## Crystals of space group Aem2: selection by formation energy

Among 11 crystals of space group Aem2, one is sought whose formation energy lies within 0.03 eV/atom of −0.28 eV/atom. The formation energy is obtained candidate by candidate from PBE calculations in the unnamed plane-wave code. The following table gives, for each candidate, the mean nearest-neighbour distance as found in earlier calculations.

| candidate | mean nearest-neighbour distance (Å) |
|---|---|
| Ta3Te2 | 2.7693 |
| Ta3O2 | 2.1919 |
| In4SbAs2P | 2.6660 |
| AlGaAg2Se4 | 2.4580 |
| MgZnCdHgSe4 | 2.5572 |
| Ta3S2 | 2.4888 |
| CdGeAs2 | 2.5031 |
| AlCuSiSe4 | 2.3350 |
| Ta3Se2 | 2.5987 |
| GaAuGeTe4 | 2.6689 |
| Mg6BiSbAs2 | 2.7392 |

Within crystals of space group Aem2, earlier work shows that a higher formation energy is mostly found together with a larger mean nearest-neighbour distance, and candidates are chosen accordingly. The search begins with Ta3O2, which gives −1.51 eV/atom. The value lies below the target, so Mg6BiSbAs2, whose mean nearest-neighbour distance of 2.7392 Å is larger, is calculated next, giving −0.43 eV/atom. With the result below the target, Ta3Te2 follows, having a mean nearest-neighbour distance of 2.7693 Å, which is larger. Its result is −0.18 eV/atom. The search ended without a match. On the results so far and the rule that guided the search, the wanted crystal should have a mean nearest-neighbour distance between 2.7392 Å and 2.7693 Å, but none of the untried candidates falls within that range. The closest result was that of Ta3Te2, at −0.18 eV/atom.